Sought: the biaxial strain in the (100) plane at which Cu2SiSe3 (Cc) has a refractive index at 589 nm of 3.35, within 0.04. Calculated with r2SCAN (shifted to the HSE06 gap) in VASP. No settings other than 0, +1.5, +3 and +4.5 % are available for runs.

First run at 0 %: 3.46. The result of the first run, made at an end of the range, is too high. Only settings on one side are left, and +1.5 % comes next, giving 3.43. A straight line through the last two runs reaches the target at about +5.5 %. The nearest available setting, +4.5 %, gives 3.16. A linear estimate through the last two results gives about +2.4 %. Nearest available is +3 %: 3.23. Between the neighbouring settings +1.5 % and +3 % the result passes 3.35 without either coming within the tolerance. The nearest result is 3.43, for +1.5 %. A straight line between the two gives the target at about +2.1 %.